# Finding the biaxial strain in the (001) plane that gives KLaSn2O6 (I-42m) a target volume per atom

The aim of this search is to find the biaxial strain in the (001) plane at which the volume per atom of KLaSn2O6 (I-42m) reaches 13.13 Å³, within 0.02 Å³. Each run is a PBEsol calculation in VASP. Runs are available only at the following settings: -2.25, -1.5, -0.75 and 0 %.

Starting at 0 %, the calculation returns 13.24 Å³. The next setting follows from the fact that stretching a crystal usually gives it more volume. Since the value so far is too high, the run is made at -1.5 %, and the result is 13.00 Å³. From the last two runs, a linear estimate puts the target at about -0.69 %. The run is made at -0.75 %, the nearest available setting, and gives 13.12 Å³. The search is complete after three runs, because this value is within the tolerance.

Each run mentioned above is summarised in the table that follows, in the order it was made.

```
strain (%)  volume per atom (Å³)
0                          13.24
-1.5                       13.00
-0.75                      13.12
```